Using PBEsol in VASP, we search for the biaxial strain in the (001) plane at which the volume per atom of ZrTiWSi6 (P2) equals 14.554 Å³ within 0.030 Å³. The available settings are limited to -1.5, -0.75, 0, +0.75 and +1.5 %.

Starting at 0 % gives 14.383 Å³. It is known that stretching a crystal usually gives it more volume. With the value too low, the next setting is +0.75 %, and it gives 14.556 Å³. The result meets the target of 14.554 Å³ within tolerance, and the search is complete. By interpolation, the value would be exactly 14.554 Å³ at about +0.741 %.